**Finding the share of P replaced by Sb that gives AlGa7As5P3 (Pm) a chosen lattice parameter c**

The question here is at which share of P replaced by Sb the lattice parameter c of AlGa7As5P3 (Pm) reaches 13.108 Å, within 0.030 Å. We answer it with PET-MAD-S 1.6 calculations in UPET. The list of possible settings is short: 0, 33.3, 66.7 and 100 %. Nothing outside that list can be run.

First we try 66.7 %. The result is 13.525 Å.
The value is above the target, and one point doesn't show us the direction. A second run at 33.3 % gives 13.324 Å.
The last step helped but didn't go far enough. At 0 %, further along, we get 13.112 Å.
This is close enough to 13.108 Å, and we can stop after three runs.